The question is which biaxial strain in the (001) plane brings the strain normal to the plane of CoNi3Si8 (Pm-3m) to 1.98 %, within 0.20 %. It is answered by MACE-MPA-0 calculations carried out with MACE. Runs are available at -1.5, -0.75, +0.75 and +1.5 % and at no intermediate or further settings.

A first run at +1.5 % results in -1.86 %. It is known that a crystal that is stretched in a plane usually gets thinner across it. With the current value too low, this points to -0.75 % as the next setting. The run gave 0.98 %.

A linear estimate based on the last two runs gives -1.54 %. This is rounded to the nearest available setting, -1.5 %, which gives 1.98 %. The result is within the tolerance, which ends the search. In total, three runs were needed.